Among 16 crystals that contain nitrogen, I searched for one with a band gap of 1.29 eV, to within 0.09 eV, calculating candidates one by one with r2SCAN in VASP.

For each candidate the table gives the known mean atomic mass.

```
candidate     structure  mean atomic mass (u)
ScGa5N6              R3                 39.80
YAl3N4             Pmmm                 28.23
Sc2AlInN4          C2/m                 35.97
ZrHf3N4           Pm-3m                 85.34
ScNbN2O            Cmmm                 36.38
ZnIn2SnN4            Pm                 58.72
TaW2N3              R32                 98.44
Cr3AlN            Pm-3m                 39.40
TaNb4VC2N4           Cm                 56.96
MgSi2SnN4            Cm                 31.90
In5B2N7             R3m                 49.55
AlGaInN3           P2_1                 42.26
Ge3Sn3N8            P-6                 49.01
Sc3In2N5         I4/mmm                 43.45
NbN         zinc blende                 53.46
B6AsN5               Cm                 17.48
```

The choice is guided by earlier results for crystals that contain nitrogen, where a higher mean atomic mass has mostly come with a smaller band gap.

1. The first candidate is Sc3In2N5, and its band gap comes out as 0.85 eV.
2. Too low, so I move to a lower mean atomic mass and pick MgSi2SnN4 (31.90 u). The result is 1.23 eV.

This crystal meets the target within the tolerance, and I stopped after two runs.